This search asks which of 10 crystals of space group Pmc2_1 has an electronic permittivity of 5.769, within 0.200. We calculate the electronic permittivity with PBEsol in VASP 6.6.1, one candidate at a time. The following table lists the band gap for each candidate, taken from earlier calculations.

\begin{tabular}{lr}
\hline
candidate & band gap (eV) \\
\hline
MgZnSe2 & 1.8 \\
ZnAlNO & 1.9 \\
LiHSe & 2.5 \\
NaHS & 3.0 \\
LiTeH & 1.9 \\
ScBN2 & 1.2 \\
LiHS & 3.3 \\
ZrTiO4 & 2.8 \\
Zn2SeS & 1.6 \\
KHS & 3.0 \\
\hline
\end{tabular}

Among crystals of space group Pmc2_1, a larger band gap mostly goes with a lower electronic permittivity, according to earlier results. The search uses this to pick candidates.

First, we calculate LiTeH and obtain 4.266. The result falls short of the target. We pick ScBN2, with a smaller band gap of 1.2 eV, and obtain 7.433. The last two results, joined by a straight line, point to a band gap of about 1.6 eV. Of the candidates left, Zn2SeS lies closest with 1.6 eV. It gives 6.603. Too high, so we choose MgZnSe2, whose band gap is larger at 1.8 eV. Its result is 5.846. This crystal reaches the target of 5.769 within the tolerance, and the search stops.